Target: a volume per atom of 13.009 Å³ for Mg2ZnCdO4 (Pm), within 0.010 Å³, set by biaxial strain in the (001) plane. Runs use PBEsol in the unnamed code. The choice of setting is restricted to -0.8, 0, +0.8 and +1.6 %.

The first run, at 0 %, gives 12.829 Å³.
The value so far is too low. Since stretching a crystal usually gives it more volume, the next setting is +0.8 %, which gives 12.921 Å³.
The last two runs, joined by a straight line, reach the target at about +1.57 %. The run at +1.6 %, the nearest setting, yields 13.011 Å³.
The target 13.009 Å³ is met within the tolerance, which ends the search after three runs.